We search 9 crystals that contain indium for a crystal with a Young's modulus of 59.6 GPa, accepting deviations up to 8.0 GPa. Each candidate is calculated separately with PBEsol in VASP.

The starting point is the mean nearest-neighbour distance of the candidates, taken from earlier calculations and given in the following table.

| candidate | structure | mean nearest-neighbour distance (Å) |
|---|---|---|
| Ga3In2Sb5 | Imm2 | 2.6827 |
| InB2N3 | P3m1 | 1.6162 |
| InAuO2 | P6_3/mmc | 2.0719 |
| YIn5N6 | P-3m1 | 2.3409 |
| ScGaIn2N4 | R-3m | 2.2282 |
| GaInCdSiAs4 | I-4 | 2.4457 |
| Al2InSb2As | P3m1 | 2.5924 |
| Rb2NaInF6 | Fm-3m | 2.2979 |
| GaInB2N4 | P2/m | 1.5431 |

In earlier results for crystals that contain indium, those with a larger mean nearest-neighbour distance have mostly shown a lower Young's modulus, and the selection of candidates relies on this. The search starts with ScGaIn2N4, whose Young's modulus is calculated to be 268.8 GPa. This is too high, so the next candidate should have a larger mean nearest-neighbour distance. We choose Ga3In2Sb5, whose mean nearest-neighbour distance is 2.6827 Å, and obtain 65.2 GPa. The crystal therefore matches the target within the tolerance and is the one the search was looking for.